The question is which of 13 crystals of four elements has a band gap of 2.044 eV, within 0.080 eV. We calculate the band gap one candidate at a time, with PBEsol in VASP.

The table below gives the formation energy of the candidates, as found in earlier calculations.

```
candidate	structure	formation energy (eV/atom)
AlB6Sb3N4	Cm	-0.37
CdSn2PbS4	C2/m	-0.49
CoNiSb2O6	P4mm	-1.02
Ti4Ni4SiGe3	P-43m	-0.76
KTiPBr2	P-6m2	-1.09
BeAg2SiO4	Pc	-1.79
Al2In2SeS5	C2	-0.77
TiNb2MoC2	Cm	-0.52
TiSi4GeN8	Pm	-1.07
ZnFe2Co4Si	P4/nmm	-0.26
Ba2LaAsO6	Fm-3m	-2.64
ZrHfCN	C2/m	-1.53
MgHgSi2O6	R3	-2.26
```

For crystals of four elements, earlier results suggest that where the formation energy is higher, the band gap is mostly smaller. That points us toward the next candidate.

1. The first candidate is CdSn2PbS4, and its band gap comes out as 0.282 eV.
2. That is too low, so we turn to a crystal with a lower formation energy: ZrHfCN, whose formation energy is −1.53 eV/atom. It gives 0.000 eV.
3. ZrHfCN did not behave as the rule of thumb predicts, since its result moved away from the target. So the formation energy is not everything, and we continue. We are below the target, so we move to a lower formation energy and take Ba2LaAsO6 (−2.64 eV/atom). The result is 3.695 eV.
4. If we draw a straight line through the last two results, the target falls at a formation energy of roughly −2.14 eV/atom. The closest candidate left is MgHgSi2O6, at −2.26 eV/atom, which yields 2.069 eV.

The calculation for MgHgSi2O6 gives 2.069 eV, close enough to 2.044 eV, and we stop after four runs.